A target in-plane stress of 10.387 GPa for SiGe3O8 (Immm), within 2.000 GPa, is approached by varying the biaxial strain in the (001) plane, with each run computed using PBE+D3(BJ) in CP2K. The accessible settings were limited to -3, -1.5, +1.5 and +3 %, and no intermediate values were considered.

The search is started at +3 %, where 16.656 GPa is obtained. -1.5 % was tried next, because the value so far was too high and more stretching needs more tensile stress. It gave -10.483 GPa. Linear estimation based on the last two runs gives a setting of about +2.0 %. The run at +1.5 %, the closest available, results in 8.997 GPa. The target of 10.387 GPa is thus met within the tolerance, and no further runs were required.